The question was which of 10 crystals that contain aluminium had a formation energy of -0.596 eV/atom, within 0.030 eV/atom. The formation energy was calculated for one candidate at a time with PET-OMAD-S in UPET 0.3.1. Below, each candidate is listed with its volume per atom, taken from earlier calculations.

| candidate | structure | volume per atom (Å³) |
|---|---|---|
| Al2Ga3BN6 | P3m1 | 10.197 |
| AlInTe2 | I4/mcm | 28.897 |
| AlGaSe3 | R3c | 20.812 |
| Al2InSbAs2 | P3m1 | 26.386 |
| Al2Se3 | P6_1 | 24.207 |
| Al2SbAs | F-43m | 25.938 |
| AlIn2Sb2P | I-4m2 | 29.465 |
| AlGa3B2N6 | Cm | 9.319 |
| HfAlPd2 | P4/mmm | 15.700 |
| AlAgSiTe4 | I-4 | 29.570 |

For crystals that contain aluminium, earlier results indicated that the formation energy was mostly higher where the volume per atom was larger. This rule guided the search.

The calculation for HfAlPd2, the starting candidate, gave -0.784 eV/atom. Too low. The search moved to a larger volume per atom and chose AlGaSe3, at 20.812 Å³, which gave -0.597 eV/atom. As this crystal met the target of -0.596 eV/atom, it was taken as the result of the search.